We want the lattice parameter a of Ba2TiPbO6 (P4/mmm) to equal 4.1472 Å, within 0.0060 Å. The setting we vary is the pressure. Each run is a PBE calculation in the unnamed plane-wave code. Keep in mind that only a few settings are available. They are 0, 5, 10 and 15 GPa.

We begin at 15 GPa. The first run gives 4.0651 Å.
The current value is too low. Here the physics helps, since pressure usually shortens the lattice parameters. The next setting is therefore 5 GPa. It gives 4.1440 Å.
We have hit the target within the tolerance. The search is over.